The aim is to determine the strain along [001] under uniaxial stress for which GaP (zinc blende) attains a phonon-limited hole mobility at 300 K along the stress of 292.84 cm²/(V s), within a tolerance of 5.00 cm²/(V s). The calculations are carried out in VASP with r2SCAN. The mobility also draws on other calculations: HSE06 bands from VASP, and GGA electron–phonon couplings from Quantum ESPRESSO. Calculations are available only at the following settings: 0, +1.5, +3 and +4.5 %.

The first run, at 0 %, gives 247.79 cm²/(V s). At the extreme setting used first, the value was too low. This leaves only the settings on one side to be tried. The run at +1.5 % gives 293.44 cm²/(V s). This is close enough to the target of 292.84 cm²/(V s) to satisfy the tolerance. The search therefore ends, having required two runs.